This experiment searches 13 crystals of two elements for a band gap of 1.18 eV, allowing 0.20 eV either way. Each candidate is calculated separately with DD-r2SCANH, using the unnamed code. The geometries come from a prior relaxation with HSE06, a method other than the one used for the properties.

The following table lists the candidates with their mean atomic mass, which is known beforehand.

```
candidate    structure  mean atomic mass (u)
SrO2            I4/mmm                 39.87
Cu2O             Pn-3m                 47.70
TiO2              Pnma                 26.62
CdS        zinc blende                 72.23
PbTe         rock salt                167.40
BN         zinc blende                 12.41
GeO2              Pbcn                 34.88
Nb2O5             C2/m                 37.97
MgO2              Pa-3                 18.77
BP            wurtzite                 20.89
MgS        zinc blende                 28.18
BaO2            I4/mmm                 56.44
PbSe         rock salt                143.09
```

Earlier results for crystals of two elements show that those with a higher mean atomic mass mostly have a smaller band gap. This guides the choice of the next candidate.

The first run is for MgO2 and gives 8.98 eV. The value is too high. We move to a higher mean atomic mass and take PbTe (167.40 u), which gives 1.21 eV. That is within the tolerance, so this is the crystal the search was meant to find.